**Screening crystals of 5 elements by effective electron mass**

This section describes a search over 16 crystals of 5 elements. The target is an effective electron mass of 0.551 mₑ, with a tolerance of 0.020 mₑ, and each effective electron mass is computed with r2SCAN in the unnamed code, one candidate at a time. We start from results that are already available. Earlier calculations give the following values of band gap for the candidates.

<table>
<tr><th>candidate</th><th>band gap (eV)</th></tr>
<tr><td>Zn3In3As2PTe3 (Cm)</td><td>0.72</td></tr>
<tr><td>Zn2Cd2SiGeS8 (C2/m)</td><td>0.40</td></tr>
<tr><td>ZnCdSn2As2P2 (P1)</td><td>0.53</td></tr>
<tr><td>CsLaZrHfO6 (Amm2)</td><td>3.58</td></tr>
<tr><td>YScAl2In4N8 (Fmm2)</td><td>1.09</td></tr>
<tr><td>Rb2KTa2NbO9 (P3m1)</td><td>2.80</td></tr>
<tr><td>SiGeSnPbO8 (Imm2)</td><td>1.21</td></tr>
<tr><td>ScAlGaInO6 (R3)</td><td>3.85</td></tr>
<tr><td>Y2BiSb3Br2O8 (I4mm)</td><td>1.18</td></tr>
<tr><td>Cs2AsPH4O8 (Pm)</td><td>5.11</td></tr>
<tr><td>ZrHf2SnPb4O12 (Amm2)</td><td>2.73</td></tr>
<tr><td>BaSrZrTiO6 (F-43m)</td><td>2.86</td></tr>
<tr><td>GaAg2BTe2Se2 (C2)</td><td>1.21</td></tr>
<tr><td>Mg3Zn2CdSe3S3 (P31m)</td><td>2.37</td></tr>
<tr><td>Y3ScAl4In4N12 (P3m1)</td><td>1.97</td></tr>
<tr><td>SrCaHfSnO6 (Pmmm)</td><td>4.37</td></tr>
</table>

To choose among the candidates, we relied on a trend seen in earlier results for crystals of 5 elements: a larger band gap mostly comes with a larger effective electron mass. The search begins with Zn3In3As2PTe3. Its effective electron mass is 0.061 mₑ. Too low, so we move to a larger band gap. The candidate ScAlGaInO6 has 3.85 eV and gives 0.370 mₑ. The result is below the target. We therefore pick Cs2AsPH4O8, whose band gap is larger at 5.11 eV, and obtain 0.559 mₑ. That matches the target of 0.551 mₑ, and the search stops after three runs.